Among 9 crystals of space group I-42m that contain sulfur, we look for one whose effective hole mass is 0.557 mₑ, give or take 0.040 mₑ, using r2SCAN in VASP to calculate one candidate after another.

The table shows the minimum direct gap for every candidate, taken from earlier calculations.

```
candidate	minimum direct gap (eV)
Mg2ScCuS4	2.4
GaCd2AuS4	0.8
Na2SrPbS4	2.1
InCd2CuS4	0.6
Cu2HgSiS4	0.7
AlCd2AgS4	1.8
AlGaAg2S4	1.5
ZnAg2GeS4	1.0
GaCd2CuS4	1.0
```

Among crystals of space group I-42m that contain sulfur, a larger minimum direct gap has mostly gone with a larger effective hole mass in earlier results, and the search uses this to pick candidates. First up is Na2SrPbS4, which gives 1.324 mₑ. The result lies above the target. We move to a crystal with a smaller minimum direct gap, ZnAg2GeS4 (1.0 eV), and get 0.399 mₑ. Since the result is too low, the search turns to AlGaAg2S4, whose minimum direct gap is larger at 1.5 eV. Its result is 0.538 mₑ. That is close enough to the target to end the search, after three runs, with this crystal.